## Tuning the mean nearest-neighbour distance of AgBr (rock salt) by pressure

For AgBr (rock salt), the pressure is sought that gives a mean nearest-neighbour distance of 2.907 Å, with a tolerance of 0.004 Å. All runs use SevenNet-l3i5 in SevenNet. No setting other than 0, 1, 2 and 4 GPa can be used in the runs.

An initial run at 0 GPa returns 2.927 Å.

The current result is too high. It is known that pressure usually brings the atoms closer together, so the search moves to 1 GPa, where the value is 2.904 Å.

The result agrees with the target of 2.907 Å to within the tolerance, so the search is complete after two runs.

Interpolated between neighbouring runs, exactly 2.907 Å falls at about 0.87 GPa.